Selecting one of the crystals of space group P3m1 by its density

Aim: to find which of 15 crystals of space group P3m1 has a density of 4.508 g/cm³, within 0.200 g/cm³. The density is calculated with PET-OMat-S in UPET 0.3.1, one candidate at a time.

Known mean atomic mass of the candidates:

```
candidate   mean atomic mass (u)
ZnPb2Te2S                  127.8
Ti3Cu5Mo2                   65.3
LiCuO2                      25.6
VGaSiC                      40.2
Al6CoNi3                    39.7
Cu2AuI3                    117.5
CdHg3S4                    105.3
MnFeNi                      56.5
CaZn2O3                     36.5
HgPbSeS                    129.7
TaWMoP3                     92.3
Al4In2As5P                  61.9
Al5InN6                     27.8
VInSnC                      74.1
Si4GeC                      32.8
```

Within crystals of space group P3m1, the mean atomic mass and the density have so far tended to rise together, those with a higher mean atomic mass mostly having a higher density. This informs the selection.

First to be calculated is VInSnC, with 6.078 g/cm³. Since the value lies above the target, VGaSiC is chosen for its lower mean atomic mass of 40.2 u. Its result is 4.428 g/cm³. This is the crystal that was sought, and the search ends.